### Strain along [010] under uniaxial stress required for a given Fermi velocity in TaW2Mo (P2/m)

Calculations with WC in FLEUR MaX-R8.1 locate the strain along [010] under uniaxial stress that brings the Fermi velocity of TaW2Mo (P2/m) to 7.69 ×10⁵ m/s, within 0.01 ×10⁵ m/s. Structural relaxation preceded the calculations and was done with PBEsol. Results are available solely for -2, -1, 0, +1 and +2 %.

Run one, at -1 %, gives 7.78 ×10⁵ m/s. To learn which way lowers the value, which is too high, a second run at 0 % follows, with 7.76 ×10⁵ m/s. The last step went the right way but not far enough, so +2 % is next, giving 7.69 ×10⁵ m/s. The target is reached at +2 %, with 7.69 ×10⁵ m/s, after three runs.

All runs are summarized below in the order in which they were carried out.

| strain (%) | mean Fermi velocity (×10⁵ m/s) |
|---|---|
| -1 | 7.78 |
| 0 | 7.76 |
| 2 | 7.69 |